Calculations with r2SCAN+rVV10 in the unnamed code were used to find at which pressure the lattice parameter c of TiCo2Mo2Si3 (Cmcm) came to 11.9657 Å, within 0.0050 Å. At no setting other than 0, 2, 4 and 6 GPa was a run possible.

The run at 0 GPa came first and gave 12.0539 Å. The result up to this point was too high. Because pressure usually shortens the lattice parameters, the setting was changed to 2 GPa. This gave 12.0228 Å. From the last two runs, a linear estimate placed the target at roughly 5.7 GPa. The nearest setting available was 6 GPa, which gave 11.9630 Å. The result lay within the tolerance around the target of 11.9657 Å, so no further run was made.